This part of the data set records a search for the pressure that brings the mean nearest-neighbour distance of Au3Sn (P-6m2) to 2.888 Å, to within 0.002 Å, using calculations with AM05 in SIESTA 5.4.2. Because runs are possible only at 0, 2.5, 5, 7.5 and 10 GPa, any setting outside this list lies beyond what the data set can address.

Starting at 0 GPa, the value obtained is 2.921 Å. The value so far was too high, and since pressure usually brings the atoms closer together, the search moved to 2.5 GPa, which gave 2.908 Å. From a straight line through the previous two points, the target should lie at about 6.3 GPa. The run at 7.5 GPa, the closest setting available, returns 2.883 Å. Since the target falls between the values obtained at 2.5 GPa and 7.5 GPa, a run is made at 5 GPa, which lies between those settings. It gives 2.895 Å. No available setting gives a result within the tolerance of the target. The two neighbouring settings 5 GPa and 7.5 GPa bracket 2.888 Å, and the closer of them, 7.5 GPa, gives 2.883 Å. A straight line between their results would reach the target at about 6.5 GPa.